The aim is to find, among 13 crystals of space group P2/c, a crystal whose formation energy is within 0.05 eV/atom of -1.80 eV/atom. Each candidate is calculated in turn with PBE+U in VASP. Earlier calculations give the following values of volume per atom for the candidates.

| candidate | volume per atom (Å³) |
|---|---|
| VCrAg2O4 | 12.8 |
| NaNiMo2O8 | 11.9 |
| NaV2CrO7 | 12.9 |
| KV2CrO7 | 12.8 |
| K2VCrF8 | 15.2 |
| FeWO4 | 11.8 |
| CsV2CrO7 | 14.1 |
| RbV2SbO7 | 14.3 |
| NaFeW2O8 | 12.3 |
| KV2FeO7 | 12.9 |
| RbV2CrO7 | 13.3 |
| Li2MnPtO4 | 10.3 |
| YNb2FeO8 | 12.4 |

Among crystals of space group P2/c, a larger volume per atom has mostly gone with a lower formation energy in earlier results. The choice is guided by this. First, NaV2CrO7 is calculated, giving -2.33 eV/atom. A smaller volume per atom should raise the result, so FeWO4 (11.8 Å³) is calculated next, giving -2.04 eV/atom. The value falls short of the target, so Li2MnPtO4, with a smaller volume per atom of 10.3 Å³, comes next and gives -1.76 eV/atom. It is thus the crystal sought, identified after three runs.